Which of 13 crystals that contain copper has a minimum optical phonon frequency of 122.4 cm⁻¹, within 4.0 cm⁻¹? The minimum optical phonon frequency is calculated for one candidate at a time. The calculations use PET-OMat-S in UPET.

For each candidate, the bulk modulus has already been calculated. The values are collected below.

| candidate | bulk modulus (GPa) |
|---|---|
| CuAgAu3Sn3 (P3m1) | 74.2 |
| LiCdCu6 (P4/mmm) | 101.8 |
| Al5Cu4Ag (C2/m) | 101.2 |
| CoCuPt2 (P-6m2) | 198.8 |
| HfCuN2 (I4_1/amd) | 177.4 |
| Cu3PtSn4 (P2/m) | 84.9 |
| Cr2Cu2AsP (P4mm) | 111.0 |
| NiCuAg (P3m1) | 135.2 |
| LiCu4S4 (P-3m1) | 52.1 |
| TiZnNiCu (P4mm) | 126.4 |
| CoCuAs4 (P-1) | 90.0 |
| TiCoCuAg (P4mm) | 125.3 |
| Cu4AgS4 (P-3m1) | 79.7 |

Earlier results for crystals that contain copper show a trend. Those with a higher bulk modulus mostly have a higher minimum optical phonon frequency. This guides the choice.

First comes TiZnNiCu. Its result is 139.2 cm⁻¹. This lies above the target. A lower bulk modulus should help. LiCdCu6 is taken next, with a bulk modulus of 101.8 GPa. The result is 89.5 cm⁻¹. Draw a straight line through the last two results. It reaches the target near a bulk modulus of 118.1 GPa. The closest remaining candidate is Cr2Cu2AsP, with 111.0 GPa. Its result is 90.9 cm⁻¹. Too low. The next candidate needs a higher bulk modulus. That is TiCoCuAg, at 125.3 GPa. Its result is 120.8 cm⁻¹. That is close enough to 122.4 cm⁻¹. So this crystal is the answer. It took four runs.